### Matching the density of states at the Fermi level of Ti2N (I4_1/amd) to a target through the biaxial strain in the (001) plane

At which biaxial strain in the (001) plane does the density of states at the Fermi level of Ti2N (I4_1/amd) reach 0.533 states/eV per atom, within 0.009 states/eV per atom? Calculations with optB88-vdW in SIESTA 5.4.2 answer this. The geometries come from an earlier PBEsol relaxation. The calculations are limited to -3, -1.5, 0, +1.5 and +3 %.

A first calculation at 0 % yields 0.417 states/eV per atom.
That is too low, and one run does not show which way to go, so a second run follows at -3 %. It gives 0.351 states/eV per atom.
The step went astray. At +3 %, on the other side, the result is 0.527 states/eV per atom.
This lies close enough to the target of 0.533 states/eV per atom, and the search is complete after three runs.